Matching a target mean nearest-neighbour distance within crystals that contain sulfur

12 crystals that contain sulfur are candidates. Target mean nearest-neighbour distance: 2.3982 Å, within 0.0200 Å. Each is calculated in turn with TPSS in VASP.

Mean atomic mass is known for all candidates and listed here:

| candidate | mean atomic mass (u) |
|---|---|
| In2TeS2 (I4_1md) | 84.3 |
| CdZnS2 (P-4m2) | 60.5 |
| Li3NbS4 (P-43m) | 30.2 |
| W2MoS9 (Cmmm) | 62.7 |
| Cd2HgSeS2 (P3m1) | 94.8 |
| CaYPS (P4/mmm) | 48.0 |
| CsIrS2 (R-3m) | 97.3 |
| TiPbS3 (cubic perovskite) | 70.2 |
| Al2TeS2 (I4_1md) | 49.1 |
| Sn2TeS (P4/mmm) | 99.3 |
| Sr2Li2SeSF2 (P4mm) | 42.3 |
| RbIrS2 (R-3m) | 85.5 |

Earlier results for crystals that contain sulfur show that those with a higher mean atomic mass mostly have a larger mean nearest-neighbour distance. This guides the choice.

First candidate: Sr2Li2SeSF2, mean nearest-neighbour distance 2.4872 Å. To bring the result down, Li3NbS4 was tried, having a lower mean atomic mass of 30.2 u. It gives 2.3902 Å. This crystal lies within tolerance of the target, and the search is complete.